I wanted the share of Zn replaced by Cu at which Zn4SiSn3P8 (C2) has a lattice parameter c of 7.76 Å, to within 0.01 Å. To find it, I ran PBEsol in VASP 6.6.1. I have 0, 25, 50, 75 and 100 % to choose from when setting up runs, and nothing in between.

First run: 50 %, result 7.74 Å. The result is too low. I made a second run at 25 % to find the direction, and it gives 7.79 Å. I stopped here without a setting that works. The neighbours 25 % and 50 % give results on either side of 7.76 Å, and neither falls within the tolerance. 50 % comes closest with 7.74 Å. Interpolating linearly between them gives about 40 %.